Which of 9 single layers that contain tellurium has a minimum direct gap of 1.014 eV, within 0.020 eV? The minimum direct gap is computed one candidate at a time with WC in SIESTA 5.4.2.

Here are the candidates with their mean nearest-neighbour distance, taken from earlier calculations:

| candidate | mean nearest-neighbour distance (Å) |
|---|---|
| Al4TeSeS2 | 2.3948 |
| BiSbTe2Se | 2.9891 |
| In4TeSeS2 | 2.6011 |
| InTe | 2.8164 |
| GeBiSbTe4 | 2.9871 |
| InSbTeSe2 | 2.8341 |
| W2TeS3 | 2.4622 |
| BiSbTeSe2 | 2.9201 |
| Ga4TeSeS2 | 2.4155 |

Among single layers that contain tellurium, those with a larger mean nearest-neighbour distance have mostly had a smaller minimum direct gap in earlier results. That guides which candidate to try.

First candidate InSbTeSe2, result 1.167 eV. Too high. A larger mean nearest-neighbour distance should help, so GeBiSbTe4 (2.9871 Å) comes next and yields 1.005 eV. That is the one, so no further candidates need to be checked.